# Screening the change in volume per atom of point defects in crystals that contain arsenic

To find a crystal with a change in volume per atom of -1.446 % within 0.100 % among 13 point defects in crystals that contain arsenic, candidates are calculated one after another with r2SCAN in GPAW 26.7.0. Earlier calculations give the distance to the site's neighbours of each candidate, listed in the table below.

```
candidate   crystal structure                      defect  mean distance to neighbours (Å)
AlGa4As5                  I-4  Be-doped, cell of 40 atoms                             2.29
ZnSnAsP                  Pmm2                      25% Si                             2.48
In3AsPN                  P3m1                    5.56% Sn                             2.53
V6SiAs                   Pm-3  Ge-doped, cell of 32 atoms                             2.65
Al3Ga4As7                  Cm  Si-doped, cell of 28 atoms                             2.42
OsAs2                    Pnnm   C-doped, cell of 24 atoms                             2.33
AlGa2InAs4                 Pm  Pb-doped, cell of 32 atoms                             2.75
In5As4P                   R3m  Sb-doped, cell of 30 atoms                             2.77
In6SbAs5                 P3m1                    16.7% Cd                             2.66
In5AsP4                   R3m   S-doped, cell of 30 atoms                             2.65
GaIn2Sb2As               P3m1  Se-doped, cell of 24 atoms                             2.72
AlIn2SbAs2               P3m1                    12.5% Cd                             2.65
Al2Ga3As5                 R3m  Si-doped, cell of 30 atoms                             2.41
```

Earlier results for point defects in crystals that contain arsenic show that those with a larger distance to the site's neighbours mostly have a larger change in volume per atom, and this guides the choice of candidates. Pb-doped AlGa2InAs4 comes first and gives 2.948 %. Since the result exceeds the target, the next choice is Be-doped AlGa4As5, whose distance to the site's neighbours of 2.29 Å is smaller. It yields -1.420 %. With this result the crystal sought is found, and no further candidates are examined.